Calculations with PET-OMat-S in UPET 0.3.1 tell us at which share of In replaced by Na the film height of GaInO2 (single layer) equals 3.2 Å within 0.1 Å. The available runs use 0, 33.3, 66.7 and 100 %, and nothing lies in between.

A first run at 0 % returns 3.9 Å. The search starts at the end of the available range, but the value there is too high. As a result, every remaining candidate lies on one side, and 33.3 % comes next. It yields 3.7 Å. The direction is right, the step too small. At 66.7 %, further along, we obtain 3.6 Å. The value moves toward the target without reaching it. A run further on, at 100 %, returns 3.2 Å. This meets the target of 3.2 Å within the tolerance, after four runs in total.